This section finds the biaxial strain in the (100) plane at which Mg2GeSnO6 (Cm) has a volume per atom of 11.71 Å³, within 0.01 Å³. The runs use PBEsol in VASP. The calculations cover only the settings -1.5, -1, -0.5 and 0 %.

At 0 %, the first run gives 11.82 Å³. The next run uses -0.5 % and gives 11.77 Å³. This choice follows from the last result, which was too high, and from the fact that stretching a crystal usually gives it more volume. By a linear estimate from the last two runs, the target lies at about -1.10 %. The next run is at -1 %, the closest setting. It gives 11.71 Å³. This lies close enough to the target of 11.71 Å³. The search stops after three runs.